Finding the strain along [110] under uniaxial stress that gives NbRu (P4/mmm) a target transverse strain

We search for the strain along [110] under uniaxial stress that sets the transverse strain of NbRu (P4/mmm) to -0.5 % within 0.1 %. Each run uses SevenNet-0 in SevenNet 0.13.0. Calculations are available only at -1, -0.5, +0.5 and +1 %.

The first run, at +0.5 %, gives -0.2 %. The result to date is too high. The next step follows from the fact that a crystal that is stretched in one direction usually shrinks across it. Setting +1 % gives -0.5 %. With this result inside the tolerance, the search stops.